# On the uniaxial strain along z required for a given band gap of MgSe (rock salt)

For MgSe (rock salt), the uniaxial strain along z is sought at which the band gap equals 2.32 eV within a tolerance of 0.01 eV. The calculations are done with r2SCAN in the unnamed plane-wave code. The settings for which runs can be made are limited to 0, +0.5, +1, +1.5, +2, +2.5 and +3 %. Values between or beyond these cannot be calculated.

Starting at 0 %, the calculation gives 2.48 eV. The first run, at the extreme setting, gave a value that was too high, which leaves only one direction open. The run at +0.5 % comes next and yields 2.44 eV. A linear estimate from the last two results places the target at about +2.00 %. The closest setting available, +2 %, gives 2.35 eV. Taking the last two runs and assuming a straight line, the target is expected near +2.50 %. The nearest possible setting is +2.5 %, and it gives 2.32 eV. The target is thus met within the tolerance, and the search concludes after four runs.